Finding the biaxial strain in the (100) plane that gives Ti2Mo2CN (Imm2) a target mean nearest-neighbour distance

At which biaxial strain in the (100) plane does the mean nearest-neighbour distance of Ti2Mo2CN (Imm2) reach 2.023 Å, within 0.001 Å? You answer this with r2SCAN calculations in VASP. You can run the calculation only at -4.5, -3, -1.5 and 0 %.

The search begins at 0 %, which gives 2.035 Å. The current value is too high. From physics we know that stretching a crystal usually moves its atoms apart, so -1.5 % is the sensible next choice. It yields 2.027 Å.

The value moved toward the target but did not reach it. You continue to -3 % and get 2.026 Å. Still short of the target, you push on to -4.5 %. The result is 2.023 Å. That meets the target within the tolerance. The search ends here, after four runs.